Pressure as a control on the mean nearest-neighbour distance of CsPbI2Br (P4/mmm)

We want the mean nearest-neighbour distance of CsPbI2Br (P4/mmm) at 3.185 Å, within 0.007 Å. Calculations with LDA in VASP 6.6.1 tell us which pressure achieves this. Runs are available at 0, 1, 2 and 4 GPa and at no other setting, so the answer must be one of these.

A first calculation at 0 GPa gives 3.230 Å.
The value so far is too high. Since pressure usually brings the atoms closer together, we move to 2 GPa, which gives 3.150 Å.
If we draw a straight line through the last two results, it hits the target near 1.1 GPa. At 1 GPa, the nearest setting, we obtain 3.186 Å.
This is within the tolerance, so the search stops here.